For Na2O (antifluorite), we seek the pressure at which the lattice parameter a equals 5.4489 Å within 0.0300 Å, using PET-OMAD-S calculations in UPET 0.3.1. For reference, the available settings are 0, 5, 10 and 15 GPa, and no others.

The search starts at 10 GPa, with a result of 5.2679 Å. It is known that pressure usually shortens the lattice parameters. With the current value too low, the next setting to try is 0 GPa, which yields 5.5406 Å.

From the last two runs, a linear estimate gives roughly 3.4 GPa. The next run is at 5 GPa, the nearest available setting, with a result of 5.3830 Å. Neither 0 GPa nor 5 GPa gives a result within the tolerance, although the target of 5.4489 Å lies between them and they are neighbours. The closer of the two is 5 GPa, at 5.3830 Å. Linear interpolation puts the target at about 2.9 GPa.